**Share of In replaced by Ga required for a target band gap in InSe (single layer)**

This record addresses the following question: at which share of In replaced by Ga does the band gap of InSe (single layer) reach 1.638 eV, within 0.008 eV? The answer is determined by calculations with PBEsol in VASP 6.6.1. Calculations are available only at the following settings: 0, 16.7, 50, 83.3 and 100 %.

A first calculation at 83.3 % gives 1.946 eV. As the result exceeds the target and its dependence is not yet known, a further run is made at 50 %. It gives 1.828 eV. The previous step approached the target without reaching it. A run further on, at 0 %, yields 1.639 eV. The search therefore ends, having required three runs in total.

A complete list of the runs described above follows, arranged in the order of execution.

| share replaced (%) | band gap (eV) |
|---|---|
| 83.3 | 1.946 |
| 50 | 1.828 |
| 0 | 1.639 |